Target: a surface energy of 0.79 J/m² within 0.02 J/m² for MgSiN2 (P3m1). Variable: thickness of a film with (11-20) faces. Calculations: PBE, Quantum ESPRESSO. Runs can be made only at 4.7, 6.2, 7.8 and 9.3 Å.

Starting at 4.7 Å: 1.19 J/m². Since the first run already sat at an end of the range and came out too high, every remaining candidate lies on one side of it. Next: 6.2 Å. Result: 0.91 J/m².

Not yet at the target, though moving toward it. Run at 7.8 Å: 0.87 J/m². Since the last step did not go far enough, the next run is further on, at 9.3 Å. Result: 0.78 J/m². That meets the target: 9.3 Å, with 0.78 J/m², after four runs.